# Finding a target linear thermal expansion coefficient at 300 K among crystals that contain phosphorus

There are 13 crystals that contain phosphorus to choose from, and the goal is a linear thermal expansion coefficient at 300 K of 2.8 ×10⁻⁶/K within 0.7 ×10⁻⁶/K. Candidates are calculated in turn with PBEsol in VASP. Here is the Debye temperature of each candidate, taken from earlier calculations:

| candidate | structure | elastic Debye temperature (K) |
|---|---|---|
| BaFe2P2 | I4/mmm | 412.9 |
| AlIn2Sb2P | I-4m2 | 247.4 |
| GaBP2 | P-4m2 | 618.8 |
| BPS4 | I-4 | 415.4 |
| AlGa3P4 | R3m | 451.9 |
| InB3P4 | P-4m2 | 621.5 |
| Mg2PI | R-3m | 311.4 |
| B3SbAsP | Cm | 654.3 |
| In4AsP3 | P-4m2 | 278.8 |
| AlBPN | P3m1 | 904.0 |
| K4ZnAsP | R3m | 197.8 |
| AlGa2P3 | P3m1 | 457.3 |
| GaIn2P3 | I-4m2 | 328.0 |

Among crystals that contain phosphorus, a higher Debye temperature has mostly gone with a smaller linear thermal expansion coefficient at 300 K in earlier results, so the next candidate is chosen accordingly.

1. For In4AsP3, the first candidate, the result is 4.7 ×10⁻⁶/K.
2. That is too high, so the next pick has a higher Debye temperature: GaIn2P3, with 328.0 K. It gives 4.7 ×10⁻⁶/K.
3. Too high. The next candidate is BaFe2P2, whose Debye temperature is higher at 412.9 K, and it gives 8.8 ×10⁻⁶/K.
4. This run on BaFe2P2 did not follow the expected trend, so the Debye temperature is not the only thing that counts. The search continues. To bring the value down, the next candidate has a higher Debye temperature: GaBP2 (618.8 K). The result is 4.2 ×10⁻⁶/K.
5. Drawing a straight line through the last two results gives a Debye temperature of roughly 681.5 K. The closest remaining match is B3SbAsP at 654.3 K, with a result of 3.7 ×10⁻⁶/K.
6. The result is above the target, so I moved to a crystal with a higher Debye temperature, namely AlBPN at 904.0 K. It gives 3.0 ×10⁻⁶/K.

That matches the target within the tolerance, so the search stops with this crystal.